# Adjusting the biaxial strain in the (0001) plane to set the band gap of MoSe2 (P6_3/mmc)

For MoSe2 (P6_3/mmc), the aim was to find the biaxial strain in the (0001) plane at which the band gap came to 0.78 eV, to within 0.01 eV. This was done by calculations with LDA, using the unnamed plane-wave code. No settings other than -1.5, -0.75, 0, +0.75 and +1.5 % could be used for the runs.

The first run, at -0.75 %, gave 0.75 eV. As the result lay below the target and the direction was not yet known, a second run was made at +0.75 %. This gave 0.69 eV. A linear estimate from the last two runs placed the target near -1.50 %. The run was made at the nearest available setting, -1.5 %, and gave 0.78 eV. The result was therefore close enough to the target of 0.78 eV, and no further runs were made.